Which strain along [0001] under uniaxial stress gives TaMo2N3 (P-6m2) a density of 11.062 g/cm³, within 0.009 g/cm³, is determined here by calculations with PET-OMat-S in UPET. Runs could be performed at -2, -1, 0, +1 and +2 % and at no other settings.

At −1 %, the first run yields 11.149 g/cm³. The value so far was too high. Since stretching a crystal usually lowers its density, the next run moved to 0 %, which gave 11.109 g/cm³. Drawing a straight line through the last two results puts the target near +1.2 %, so the next run is at +1 %, the closest setting available. It gives 11.059 g/cm³. The result falls within the tolerance, which concluded the search.